Finding the strain along [010] under uniaxial stress that gives Zr3GeO8 (Pmmm) a chosen band gap

The question is at which strain along [010] under uniaxial stress the band gap of Zr3GeO8 (Pmmm) reaches 1.841 eV, within 0.007 eV. Calculations with r2SCAN in VASP are used to answer it. The accessible settings are limited to 0, +1, +2 and +3 %.

At 0 %, the first calculation gives 1.931 eV. The first run used an extreme setting, and its value was too high. Only settings on one side therefore remain. The next run uses +2 %. It gives 1.857 eV. The direction was correct, but the step was too short. The search continues at +3 %, which yields 1.823 eV. A linear interpolation between the results for +2 % and +3 % reaches the target of 1.841 eV at about +2.5 %. That point lies between two available settings. Neither of them meets the tolerance. The closest result is 1.857 eV, for +2 %.